The aim is to find the biaxial strain in the (001) plane at which RbI (CsCl type) has a band gap of 3.604 eV (tolerance 0.003 eV). Calculations were run with PW91 in FLEUR. Before these calculations, all geometries had been optimised using PBEsol. The available settings are limited to -2, -1, 0, +1 and +2 %.

A first calculation at 0 % returns 3.584 eV. The value is below the target. With only one point the direction is unclear, so -2 % is tried next, giving 3.611 eV. The target falls between -2 % and 0 %. A run at -1 %, within that range, returns 3.603 eV. As this is close enough to the target of 3.604 eV, no further runs were needed. Between the runs, an interpolated estimate for exactly 3.604 eV is -1.12 %.

All of the runs described above are given in the following table, in the order in which they were made.

| strain (%) | band gap (eV) |
|---|---|
| 0 | 3.584 |
| -2 | 3.611 |
| -1 | 3.603 |